Screening films with (11-20) faces for a specified surface energy

The search covers 14 films with (11-20) faces, of which one with a surface energy of 1.937 J/m², to within 0.100 J/m², is required. Each candidate is calculated individually with PET-OMAD-S in UPET.

For each candidate, the mean nearest-neighbour distance has been determined in earlier calculations. These values are collected below.

| candidate | crystal structure | film | mean nearest-neighbour distance (Å) |
|---|---|---|---|
| CdSnAsP(11-20) | R3m | 8.5 Å | 2.547 |
| Si2Ge5C(11-20) | P3m1 | 5.6 Å | 2.206 |
| AlGa2Sb2P(11-20) | P3m1 | 6.3 Å | 2.494 |
| CuCl(11-20) | wurtzite | 3.7 Å | 2.186 |
| RbLaCl4(11-20) | R-3m | 7.6 Å | 2.868 |
| Ga2InBiAs2(11-20) | P3m1 | 6.4 Å | 2.551 |
| ZnCd4Te5(11-20) | R3m | 9.1 Å | 2.718 |
| CoPtO2(11-20) | R-3m | 8.4 Å | 1.883 |
| MoN(11-20) | WC type | 7.1 Å | 2.096 |
| NbSiGeC(11-20) | P3m1 | 7.3 Å | 2.097 |
| GaInAsP(11-20) | P3m1 | 6.2 Å | 2.408 |
| HfTi2(11-20) | P-6m2 | 7.0 Å | 2.724 |
| ZrNbCN(11-20) | P3m1 | 6.2 Å | 2.096 |
| TaN(11-20) | WC type | 7.3 Å | 2.124 |

In earlier results for films with (11-20) faces, the mean nearest-neighbour distance and the surface energy mostly move in opposite directions, those with a larger mean nearest-neighbour distance having a lower surface energy. This serves as a guide to the choice.

The search begins with RbLaCl4(11-20), whose surface energy is calculated to be 0.104 J/m². Being too low, this value points to a crystal with a smaller mean nearest-neighbour distance. Si2Ge5C(11-20), with 2.206 Å, is calculated next and gives 0.834 J/m². Since the value falls short of the target, the next candidate should have a smaller mean nearest-neighbour distance. The choice falls on CoPtO2(11-20) (1.883 Å), which gives 1.920 J/m². This crystal thus satisfies the criterion, and the search ends here.